To find which of 12 films that contain antimony reaches an ionisation energy of 4.627 eV (within 0.070 eV), candidates were run one by one with PBEsol in VASP 6.6.1. Known values of the mean nearest-neighbour distance, from earlier calculations, are as follows.

```
candidate          crystal structure    film  mean nearest-neighbour distance (Å)
YbMg2Sb2(0001)                 P-3m1  22.2 Å                               2.8848
BiSbTe2S(010)                     Cm   8.4 Å                               2.6981
ScNiSb(110)             half-Heusler  12.8 Å                               2.5494
In2SbAs(010)                      Cm  20.1 Å                               2.6798
AlGa2Sb2As(11-20)               P3m1   4.2 Å                               2.5122
BaSbBr(010)                     Fdd2   7.7 Å                               2.9797
AlSb(11-20)                 wurtzite   8.7 Å                               2.6465
SbAs(11-20)                      R3m   6.1 Å                               2.5967
MnSbS2Br(010)                   C2/m   3.8 Å                               2.4388
CaZn2Sb2(11-20)                P-3m1   6.6 Å                               2.7405
KCdSb(100)                    P4/nmm  19.2 Å                               3.0917
Na6BiSb(11-20)                 P-6m2  13.4 Å                               3.0813
```

As earlier results for films that contain antimony show, a larger mean nearest-neighbour distance usually means a lower ionisation energy. Candidates are chosen with this in mind.

A first calculation for SbAs(11-20) returns 4.715 eV. Too high. Moving to a larger mean nearest-neighbour distance, the next candidate is AlSb(11-20) (2.6465 Å), which gives 5.079 eV. Against expectation, AlSb(11-20) lands further from the target. Mean nearest-neighbour distance alone does not decide the outcome, and the search goes on. With the result too high, the search moves to CaZn2Sb2(11-20), whose mean nearest-neighbour distance is 2.7405 Å, a larger value. It yields 4.043 eV. The next choice follows a straight line through the last two results, which reaches the target at a mean nearest-neighbour distance near 2.6875 Å. Nearest remaining is In2SbAs(010) (2.6798 Å), with 4.656 eV. This is the crystal the search was looking for, so it ends here.